## BP (wurtzite): determination of the share of B replaced by Sn that yields a target lattice parameter c

For BP (wurtzite), the share of B replaced by Sn is varied until the lattice parameter c comes within 0.003 Å of 5.337 Å, with each setting calculated in tblite 0.8.0 at the GFN1-xTB level. No setting other than 0, 2.78, 4.17 and 6.25 % can be used in a run.

The initial setting is 4.17 %, for which the calculation gives 5.363 Å.

This value is above the target. Since the direction of the required change cannot be inferred from a single run, a second run is made at 6.25 %, which gives 5.399 Å.

From a linear estimate based on the last two results, the target is expected near 2.7 %. The closest setting that can be used is 2.78 %, where 5.357 Å is obtained.

A linear estimate places the target at about 1.1 %. Since 0 % is the nearest setting available, the next run is made there, with a result of 5.336 Å.

This result is accepted as within the tolerance, and the search is concluded.

A complete record of the runs is given in the following table, ordered as they were performed.

| share replaced (%) | c (Å) |
|---|---|
| 4.17 | 5.363 |
| 6.25 | 5.399 |
| 2.78 | 5.357 |
| 0 | 5.336 |